**Adjusting pressure to set the Fermi velocity of Sn (I4_1/amd)**

The aim is to find the pressure at which the Fermi velocity of Sn (I4_1/amd) equals 13.2 ×10⁵ m/s to within 0.1 ×10⁵ m/s. Calculations were performed with PBE+D3(BJ) in CP2K 2026.2. Calculations are available only at 0, 1.5, 3 and 4.5 GPa.

The first run, at 0 GPa, gives 12.7 ×10⁵ m/s. An end setting was used first and its value is too low. Only one side is left to search, and 1.5 GPa comes next, with 12.9 ×10⁵ m/s.

Moving on in the same direction to 3 GPa gives 13.2 ×10⁵ m/s. This meets the target within the tolerance, so the search terminates.